Solution: choosing the share of Cl replaced by Br that gives YClO (P4/nmm) its wanted band gap

Question: which share of Cl replaced by Br gives YClO (P4/nmm) a band gap of 4.96 eV, within 0.02 eV? It is answered by runs with PBE in SIESTA. Runs can be done only at 0, 25, 50, 75 and 100 %.

A first calculation at 100 % yields 4.67 eV.

Result of the first run: too low, at an extreme setting. That leaves the settings on one side only. Next: 75 %, which gives 4.76 eV.

By a linear estimate from the last two runs, the target lies near 19 %. The closest setting available, 25 %, gives 4.96 eV.

This is within the tolerance, so the search ends here.